# Which of the crystals that contain antimony has the wanted volume per atom

Which of 11 crystals that contain antimony has a volume per atom of 23.12 Å³, within 0.80 Å³? Candidates are calculated one at a time with r2SCAN in VASP 6.6.1.

Candidates and their known mean atomic mass:

| candidate | structure | mean atomic mass (u) |
|---|---|---|
| Cu3SbSe4 | Pmm2 | 78.5 |
| Li2SbAsO6 | R3 | 30.7 |
| InB5Sb4As2 | P3m1 | 67.1 |
| Al2GaIn2Sb5 | Cm | 96.2 |
| CaSn2Sb2 | P-3m1 | 104.2 |
| V6Bi3Sb | R3m | 105.4 |
| CsSb2 | cubic Laves | 125.5 |
| Bi2SbSe3 | P-3m1 | 129.4 |
| GaSb | wurtzite | 95.7 |
| Ba2InSbO6 | P4/mmm | 60.7 |
| Rb2AgSbBr6 | Fm-3m | 88.0 |

Among crystals that contain antimony, a higher mean atomic mass has mostly gone with a larger volume per atom in earlier results, so the choice is made with that in mind.

1. The search starts with CsSb2, whose volume per atom comes out at 35.42 Å³.
2. The result lies above the target, so the search moves to a lower mean atomic mass. Rb2AgSbBr6, at 88.0 u, gives 34.80 Å³.
3. With the value too high, Ba2InSbO6 comes next for its lower mean atomic mass of 60.7 u, and it gives 14.48 Å³.
4. The two most recent results, joined by a straight line, point to a mean atomic mass of roughly 72.3 u. InB5Sb4As2, with 67.1 u, is the nearest remaining candidate, and its calculation gave 18.94 Å³.
5. A linear estimate from the last two results places the target near a mean atomic mass of 73.1 u. The closest remaining candidate is Cu3SbSe4 (78.5 u), which gives 22.86 Å³.

Close enough to 23.12 Å³. This crystal is the one, found after five runs.